### Dependence of the strain normal to the plane of Sc2AlBiO6 (R3) on biaxial strain in the (0001) plane

At which biaxial strain in the (0001) plane does the strain normal to the plane of Sc2AlBiO6 (R3) come to -0.7 %, within 0.2 %? We answer this with PET-MAD-S 1.6 calculations in UPET 0.3.1. Calculations are available only at -2, -1, +1 and +2 %.

The calculation at +2 %, the starting point, gives -1.5 %. It is known that a crystal that is stretched in a plane usually gets thinner across it. As the result was too low, the search moved to -1 % and obtained 0.9 %. From the last two runs, a linear estimate puts the target at about +1.0 %. The closest available setting is +1 %, which gives -0.8 %. This result lies within the tolerance, which ends the search after three runs.